Choosing the biaxial strain in the (100) plane that gives Ga3InSe4 (Cm) a target mean nearest-neighbour distance

Problem: at which biaxial strain in the (100) plane does the mean nearest-neighbour distance of Ga3InSe4 (Cm) reach 2.4938 Å, within 0.0010 Å? We answer this with rev-vdW-DF2 calculations in VASP 6.6.1. Calculations are available only at the following settings: -1.6, -0.8, 0, +0.8 and +1.6 %.

To start, we try 0 %, which gives 2.5013 Å.

Physics tells us that stretching a crystal usually moves its atoms apart. With the current value too high, the search moves to -0.8 %, which gives 2.4944 Å. The search ends at -0.8 % with 2.4944 Å, after two runs.